This search looks for the pressure that gives SrSe (rock salt) a band gap of 2.187 eV, within 0.010 eV. All runs use PBE in GPAW 26.7.0. The choice is limited to 0, 2, 4 and 6 GPa. Runs at other settings are not possible.

The search starts at 0 GPa, which gives 2.274 eV.
Run one was at an extreme setting. The value was above the target. Only one direction is left to search. 4 GPa was tried next. Result: 2.097 eV.
Drawing a straight line through the two latest runs points to about 2.0 GPa. So the next run is at 2 GPa, which gives 2.183 eV.
This lies within the tolerance. The search ends.

Below is the full list of runs, kept in the order they were made.

```
pressure (GPa)	band gap (eV)
0	2.274
4	2.097
2	2.183
```